Minimum direct gap of TlPbI3 (cubic perovskite) as a function of pressure

Calculations with PBEsol in FLEUR are used to locate the pressure at which the minimum direct gap of TlPbI3 (cubic perovskite) equals 0.97 eV to within 0.05 eV. Lattice parameters and atomic positions were fixed at the values from a PBE relaxation. Runs are available only at 0, 2, 4 and 6 GPa.

Run 1 at 4 GPa: 0.69 eV. This is too low, and one run does not show which way to go, so a second run is made at 2 GPa. It gives 0.99 eV. The value falls inside the tolerance, and the search ends here.